Among 11 crystals that contain yttrium, I search for an effective electron mass of 0.322 mₑ within 0.020 mₑ, using PBEsol in VASP for one candidate after another. The table gives the band gap of each candidate, taken from earlier calculations.

| candidate | band gap (eV) |
|---|---|
| Y2ScInO6 (R3) | 3.807 |
| LuYGa2O6 (Imm2) | 3.691 |
| CsRbYTlCl6 (F-43m) | 3.872 |
| YPO4 (I4_1/amd) | 5.958 |
| YAuO2 (R-3m) | 2.555 |
| LaLuYAlO6 (R3) | 3.966 |
| YAlO3 (Imma) | 4.341 |
| LaYSi2O7 (C2/c) | 4.623 |
| YGaBN3 (P3m1) | 1.643 |
| YAlO3 (P6_3/mmc) | 3.605 |
| Ba3Y2O5F2 (I4/mmm) | 3.756 |

In earlier results for crystals that contain yttrium, the effective electron mass mostly rises with the band gap, so a larger band gap points to a larger effective electron mass. I picked candidates on that basis.

My first calculation is for Ba3Y2O5F2 and gives 0.442 mₑ. The result is too high. I move to a smaller band gap and try YAlO3 (P6_3/mmc) (3.605 eV), which gives 0.395 mₑ. Too high, so next comes YAuO2 with a smaller band gap of 2.555 eV, giving 0.381 mₑ. Since the value is above the target, I choose YGaBN3, whose band gap is smaller at 1.643 eV. Its result is 0.236 mₑ. I am ending the search without a match. From the results so far and the rule that guided the search, the crystal I want should have a band gap between 1.643 eV and 2.555 eV, but none of the untried candidates falls in that range. The closest result was that of YAuO2, at 0.381 mₑ.